Reaching a target density for SnO2 (Pa-3) by adjusting the share of Sn replaced by Zr

We want the density of SnO2 (Pa-3) to equal 7.1 g/cm³, within 0.1 g/cm³. The setting we vary is the share of Sn replaced by Zr. Each run is a rigid-ion Morse calculation in LAMMPS. Keep in mind that only a few settings are available. They are 0, 25, 50, 75 and 100 %.

At 0 %, the first calculation yields 7.5 g/cm³. The first run sat at one end of the range of settings, and its result came out too high. That leaves settings on one side only. The next run, at 50 %, gives 6.7 g/cm³.

From the last two runs, a linear estimate gives about 25 %. The nearest available setting is 25 %. It yields 7.1 g/cm³. This result is within the tolerance. No more runs are needed.